Target: density of W3MoTe4Se4 (Cm) equal to 8.622 g/cm³, within 0.010 g/cm³. The strain along [100] under uniaxial stress needed is found from r2SCAN+D3(BJ) calculations in VASP. The available settings are limited to -1, 0, +1 and +2 %.

The search begins at 0 %, which gives 8.768 g/cm³. The value so far is too high. Since stretching a crystal usually lowers its density, the next setting was taken on the side this indicates: +1 %, which gave 8.694 g/cm³. A straight line through the last two runs reaches the target at about +2.0 %. The nearest available setting, +2 %, gives 8.623 g/cm³. This falls within the tolerance, so no further settings were tried.